At which strain along [001] under uniaxial stress does the density of HfN (rock salt) come to 13.75 g/cm³, within 0.01 g/cm³? Calculations with SevenNet-0 in SevenNet are used to answer this. Calculations are available only at the following settings: -3, -2, -1 and 0 %.

Starting at 0 %, the calculation returns 13.69 g/cm³. It is known that stretching a crystal usually lowers its density. As the value was too low, the search moved to -2 %, and the result was 13.81 g/cm³.

A linear estimate based on the last two runs points to about -1.0 %, and the nearest available setting, -1 %, yields 13.75 g/cm³. This is within the tolerance, and the search was stopped after three runs.

All runs are collected in the following table in the order of execution.

| strain (%) | density (g/cm³) |
|---|---|
| 0 | 13.69 |
| -2 | 13.81 |
| -1 | 13.75 |